**Finding the pressure that gives H17C20N2ClO4 (P1) the wanted minimum direct gap**

At which pressure does the minimum direct gap of H17C20N2ClO4 (P1) reach 2.918 eV, within 0.010 eV? I ran rVV10 calculations in the unnamed plane-wave code to find out. For this check, the available settings are 0, 1.5, 3 and 4.5 GPa, so the answer has to come from one of those.

Starting point 0 GPa, result 3.149 eV.
The value from the first run is too high, and that run used the end setting of the range. So the only settings worth trying are on the opposite side. With 3 GPa the result is 2.945 eV.
Right direction, not far enough yet. Going on to 4.5 GPa gives 2.915 eV.
That is within the tolerance, so the search stops here.